In this part we want to find the biaxial strain in the (001) plane at which the in-plane stress of Ti3NbO8 (C2/m) reaches -7.4 GPa, within 0.7 GPa. To answer this we ran calculations with PBEsol in Quantum ESPRESSO. Our choice was restricted to the settings we could actually run, which were -2.4, -1.2, +1.2 and +2.4 %.

The first run, at -1.2 %, gives -3.5 GPa. So far the value is too high. We know that more stretching needs more tensile stress, so the next step was -2.4 %, which gave -7.0 GPa. That is within the tolerance, so the search stops here.